In this section I try to find which of 12 crystals of space group P-4m2 has an elastic constant C13 of 38.0 GPa to within 0.9 GPa, calculating the elastic constant C13 of one candidate after another with r2SCAN in VASP.

For each of the candidates, the mean nearest-neighbour distance had already been calculated previously, and the values are listed below.

| candidate | mean nearest-neighbour distance (Å) |
|---|---|
| In3AuP2Te2 | 2.64 |
| TlCuSe2 | 2.49 |
| Hg4Te3Se | 2.79 |
| GaBSb2 | 2.42 |
| MgHgSe2 | 2.60 |
| In2BiP | 2.69 |
| TlCuO2 | 2.07 |
| TlCuS2 | 2.38 |
| TlCuTe2 | 2.67 |
| AlInBi2 | 2.81 |
| GaInBi2 | 2.81 |
| SiPb3 | 2.81 |

Since earlier results for crystals of space group P-4m2 show that a larger mean nearest-neighbour distance generally comes with a lower elastic constant C13, this was used as a guide in the search.

The first candidate is TlCuSe2, whose elastic constant C13 comes out as 46.1 GPa. As this is too high, a crystal with a larger mean nearest-neighbour distance was needed, so MgHgSe2 (mean nearest-neighbour distance of 2.60 Å) came next and gave 44.1 GPa. The result is too high, which points to a larger mean nearest-neighbour distance. The next candidate is therefore In2BiP, with a mean nearest-neighbour distance of 2.69 Å, and it gives 37.5 GPa. This meets the target of 38.0 GPa within the tolerance, so the search ends with this crystal after three runs.